### Finding the biaxial strain in the (001) plane that gives CuBS2 (I-42d) a target minimum direct gap

Search for CuBS2 (I-42d): at what biaxial strain in the (001) plane is the minimum direct gap equal to 2.94 eV, within 0.03 eV? Each run is a GLLB-SC calculation in GPAW 26.7.0. Before these calculations, all structures had been relaxed with PBEsol. Runs are available only at -2.4, -1.2, 0, +1.2 and +2.4 %.

The first run is at 0 %. It gives 3.06 eV.

This is above the target. To find the direction, a second run is made at +1.2 %. It gives 2.93 eV.

This meets the target of 2.94 eV. No further runs.